## Screening crystals of three elements for a target band gap

The task is to find, among 13 crystals of three elements, a crystal with a band gap of 2.991 eV to within 0.100 eV. Each candidate is calculated in turn with PBEsol in ABINIT. The mean nearest-neighbour distance of each candidate is known from earlier calculations and is listed in the following table.

| candidate | mean nearest-neighbour distance (Å) |
|---|---|
| CaZn3O4 (P-43m) | 2.01 |
| ZnAl2Te4 (I-4) | 2.64 |
| GaBN2 (P-4m2) | 1.70 |
| Hf2SnO6 (C2) | 1.93 |
| Cd2TeS (P3m1) | 2.60 |
| Ga2BP3 (Imm2) | 2.10 |
| TiNbN2 (P-6m2) | 2.16 |
| Ti3MoN4 (Pmmm) | 2.09 |
| Zr2CN (P3m1) | 2.29 |
| ZrSiO4 (F-43m) | 1.68 |
| Ga2HgS4 (I-4) | 2.32 |
| GaBAs2 (P-4m2) | 2.21 |
| Li2CuSb (P6_3/mmc) | 2.63 |

Among crystals of three elements, a larger mean nearest-neighbour distance has mostly gone with a smaller band gap in earlier results, which helped direct the search. For the first candidate, CaZn3O4, the calculation gives 1.505 eV. The result is below the target, so GaBN2, with a smaller mean nearest-neighbour distance of 1.70 Å, is calculated next and gives 3.043 eV. This is the crystal that was sought, and the search ends here.